Finding the biaxial strain in the (001) plane at which MgF2 (rutile) reaches a target minimum direct gap

The task is to tune the biaxial strain in the (001) plane for MgF2 (rutile) until its minimum direct gap is 11.07 eV, give or take 0.02 eV. Each run is a G0W0@PBE calculation in VASP. These calculations start from structures relaxed with PBE. The setting is limited to a fixed set. It can take -2, -1, 0, +1 and +2 %, and nothing in between.

Starting at 0 % gives 11.14 eV. This is too high. One run does not show which way to go. So a second run is made at -2 %. It gives 11.30 eV. Draw a straight line through the last two points. It hits the target near +0.9 %. The next run is at +1 % and gives 11.06 eV. That is close enough to 11.07 eV. We stop here.

The table sums up the runs. The rows follow the order of calculation.

| strain (%) | minimum direct gap (eV) |
|---|---|
| 0 | 11.14 |
| -2 | 11.30 |
| 1 | 11.06 |